**Effect of pressure on the change in volume per atom of Sr2HfSnO6 (P4/mmm)**

Calculations with PBEsol in VASP were run to find the pressure that brings the change in volume per atom of Sr2HfSnO6 (P4/mmm) to -4.0 %, within 0.2 %. At present, runs can be set up at 2.5, 5, 7.5 and 10 GPa only.

Starting at 5 GPa, the calculation yields -2.8 %.
With the value above the target and only one run so far, a second run at 7.5 GPa is needed. It yields -4.0 %.
This lies within the tolerance, and the search ends here.